## Looking through crystals that contain lead for a target minimum direct gap

We look for a crystal among 13 crystals that contain lead whose minimum direct gap is 0.49 eV, within 0.10 eV. The minimum direct gap is calculated with PBE, using Quantum ESPRESSO, for one candidate after the other.

Before the search begins, the mean atomic mass is known for every candidate. The table lists these values.

```
candidate,structure,mean atomic mass (u)
KPbCl3,cubic perovskite,71
ZrHf4Pb5O15,Cmm2,83
ZrTiPb2O6,Imm2,65
CaPbB4C4,I422,34
Pb5Se3S2,R-3m,134
ZnCdPb4O6,Cm,92
PbBr2,fluorite,122
TaAlPb2O6,P4/mmm,72
Sc2ZrPbO6,Pmn2_1,48
ZnPb4Se4S,I4mm,124
HgPb2S3,P-3m1,119
RbPb2PBr2,P-6m2,115
Ba4Ti5PbO15,P4/mmm,49
```

Earlier results for crystals that contain lead show that those with a higher mean atomic mass mostly have a smaller minimum direct gap. We use this to guide the choice of the next candidate.

We begin with PbBr2. Its minimum direct gap comes out as 2.81 eV. Too high. The next choice is Pb5Se3S2, with a higher mean atomic mass of 134 u, and it yields 0.45 eV. This crystal is the one we were looking for, so the search ends after two runs.